Question: which biaxial strain in the (0001) plane gives GaGeBiTe4 (R3m) a mean nearest-neighbour distance of 2.9192 Å, within 0.0020 Å? It is answered by runs with rev-vdW-DF2 in VASP 6.6.1. The setting must be one of -2, -1, 0, +1 and +2 %, as no other runs are possible.

At −1 %, the first run gives 2.9305 Å. Known from physics: stretching a crystal usually moves its atoms apart. With the current value too high, the search moves to −2 % and obtains 2.9199 Å. Since this lies within the tolerance of the target value, no further runs are needed.